Biaxial strain in the (0001) plane and the density of MgSiO3 (R-3)

The aim is to find the biaxial strain in the (0001) plane at which the density of MgSiO3 (R-3) reaches 3.543 g/cm³, within 0.020 g/cm³. Calculations with PBE in SIESTA 5.4.2 are used to answer this. Because the runs were restricted to -3, -1.5, 0, +1.5 and +3 %, intermediate settings are not considered here.

The first run, at 0 %, gives 3.636 g/cm³. Given that stretching a crystal usually lowers its density, and that the present value is too high, the setting +3 % follows. Its result is 3.466 g/cm³. A straight line through the last two runs reaches the target at about +1.6 %. The nearest available setting is +1.5 %, which gives 3.550 g/cm³. That value is acceptable, and the search is complete.